The volume per atom of TiN (rock salt) depends on the pressure. Target: 9.524 Å³, tolerance 0.020 Å³. Each run is a PBE calculation in GPAW. We can run at 0, 2.5, 5, 7.5 and 10 GPa and at no other setting.

At 0 GPa, the first calculation gives 9.614 Å³. It is known that pressure lowers the volume per atom. The value is too high, so 5 GPa is the next setting. It gives 9.448 Å³.

A linear estimate puts the target near 2.7 GPa. The run at 2.5 GPa, the nearest available, gives 9.530 Å³. This falls within the tolerance, and the search is done.